The density of LaIr3 (R-3m) should come to 16.80 g/cm³, give or take 0.05 g/cm³. We vary the pressure and compute the density with vdW-DF-cx in SIESTA. We can only run the calculations at 0, 4, 8, 12 and 16 GPa.

First run: 12 GPa, giving 17.08 g/cm³. So far the result is too high. We know that pressure raises the density. This points to 8 GPa, which gives 16.82 g/cm³. The result meets the tolerance. We stop here.